Looking through crystals of four elements for the target minimum direct gap

This search covers 12 crystals of four elements. The aim is a minimum direct gap of 0.4 eV, within 0.1 eV, calculated with optB88-vdW in CP2K, one crystal after another. The formation energies of the candidates come from earlier calculations and are listed below.

```
candidate    structure  formation energy (eV/atom)
Li2GaInS4          I-4                       -1.16
GaInSeS            R3m                       -0.61
GeBi2Sb2Te7       P3m1                       -0.18
YSc2InN4          Pmmm                       -1.53
K2PdBr3Cl         Amm2                       -1.51
WMoTe2Se2        P-6m2                       -0.33
Li2Al2SeS3          C2                       -1.46
Y3Sc2GaN6           Cm                       -1.72
CsSnI2Br          Pmmm                       -1.37
Na2GaInS4          I-4                       -1.06
GeSn2Te2Se       P-3m1                       -0.29
Ca2CdSnCl8        P4mm                       -1.81
```

Earlier results for crystals of four elements show that those with a higher formation energy mostly have a smaller minimum direct gap. This guides the choice of candidates.

Li2Al2SeS3 goes first, with a minimum direct gap of 3.5 eV. Too high. We pick GeBi2Sb2Te7 with a higher formation energy of -0.18 eV/atom and obtain 0.4 eV. That settles it. This crystal is the one sought, found after two runs.